## Looking through crystals of space group R3 that contain oxygen for a given maximum zone-centre phonon frequency without LO shift

Let's find which of 9 crystals of space group R3 that contain oxygen reaches a maximum zone-centre phonon frequency without LO shift of 644.08 cm⁻¹, within 6.00 cm⁻¹. The maximum zone-centre phonon frequency without LO shift of each candidate comes from MACE-MPA-0 in MACE 0.3.16, one at a time.

So before starting, here is the mean nearest-neighbour distance of each candidate, as found in earlier calculations.

| candidate | mean nearest-neighbour distance (Å) |
|---|---|
| ScAl3O6 | 1.898 |
| YAl3O6 | 1.920 |
| YScIn2O6 | 2.139 |
| ZnCdGe2O6 | 1.949 |
| LaAl3O6 | 1.946 |
| BaCo2SbAsO8 | 1.942 |
| ScAl2GaO6 | 1.914 |
| TiCu2SnO6 | 1.977 |
| ScRu2BiO6 | 2.104 |

Among crystals of space group R3 that contain oxygen, a larger mean nearest-neighbour distance has mostly gone with a lower maximum zone-centre phonon frequency without LO shift in earlier results, so we can use the mean nearest-neighbour distance as a guide. So we try ScAl2GaO6 first, and the maximum zone-centre phonon frequency without LO shift is 684.05 cm⁻¹. Since that's too high, we look for a larger mean nearest-neighbour distance. For ZnCdGe2O6 the mean nearest-neighbour distance is 1.949 Å, and the result is 648.06 cm⁻¹. That is within the tolerance, so this crystal is the one we were looking for, found after two runs.